## Adjustment of the strain along [1-100] under uniaxial stress to reach a chosen band gap for GaIn3Te2Se2 (P3m1)

For GaIn3Te2Se2 (P3m1), we look for the strain along [1-100] under uniaxial stress giving a band gap of 0.19 eV, accepting results within 0.01 eV. The calculations use PBE+D3(BJ) in CP2K 2026.2. Structural relaxation was carried out separately, using r2SCAN+D3(BJ), before the properties were calculated. Calculations can be carried out only at -2, -1, 0 and +1 %, so any answer is restricted to these settings.

The search begins with a run at -2 %. The result is 0.38 eV. The first run used a setting at the end of the available range, and its result was too high. Only settings on one side therefore remain, and the next to try is -1 %, which gives 0.32 eV. A linear estimate from the last two results puts the target at roughly +1.2 %, so the next run is at +1 %. It gives 0.19 eV. As this falls within the tolerance, the search is complete after three runs.